Selecting from crystals with the spinel structure by longitudinal speed of sound

The task: find one of 14 crystals with the spinel structure whose longitudinal speed of sound is 5.1 km/s, within 0.2 km/s. We calculate candidates one by one with MACE-MPA-0 in MACE.

We already know the mean atomic mass for each candidate:

| candidate | mean atomic mass (u) |
|---|---|
| Ga2CuO4 | 38.14 |
| In2CuO4 | 51.03 |
| Lu2HgS4 | 96.97 |
| ZnIn2O4 | 51.29 |
| Lu2ZnS4 | 77.65 |
| Zn2SnO4 | 44.78 |
| TiNi2O4 | 32.75 |
| Lu2CdS4 | 84.37 |
| MgCo2O4 | 29.45 |
| PdRh2O4 | 53.75 |
| FeCo2S4 | 43.14 |
| Ge2SiN4 | 32.77 |
| Al2CuO4 | 25.93 |
| Ti2CoO4 | 31.24 |

The choice follows a trend from earlier results for crystals with the spinel structure: a higher mean atomic mass mostly comes with a lower longitudinal speed of sound. First we calculate Ga2CuO4. We get 6.0 km/s. The result lies above the target. The next candidate needs a higher mean atomic mass. We take In2CuO4 (51.03 u) and get 5.1 km/s. This is within the tolerance of the target, and the search stops after two runs.